AlBN2 (P3m1): finding the right biaxial strain in the (0001) plane for a target density

What biaxial strain in the (0001) plane puts the density of AlBN2 (P3m1) at 3.297 g/cm³? Within 0.010 g/cm³ is good enough. We try settings one by one with MACE-MPA-0 in MACE 0.3.16. We can't pick any setting we like. We can run at -3.6, -2.4, -1.2 and 0 %, and only there.

Let's begin at −3.6 %. We get 3.512 g/cm³.

Right now we are too high. Here is the physics: stretching a crystal usually lowers its density. That points to −1.2 %. The result is 3.366 g/cm³.

The straight line through the last two results reaches the target near −0.1 %. So next is 0 %, the closest we have. That gives 3.297 g/cm³.

Close enough to 3.297 g/cm³. We can stop.